This search asks which biaxial strain in the (0001) plane gives GeTe (R3m) a mean nearest-neighbour distance of 2.7988 Å, to within 0.0030 Å. Each step is an r2SCAN calculation in VASP. Only the settings -2.4, -1.2, 0, +1.2 and +2.4 % are available for calculation.

At -2.4 %, the calculation returns 2.7817 Å.

So far the result is too low, and physics points the way: stretching a crystal usually moves its atoms apart. The search therefore tries -1.2 % and obtains 2.7986 Å. The value falls inside the tolerance around the target, which ends the search after two runs.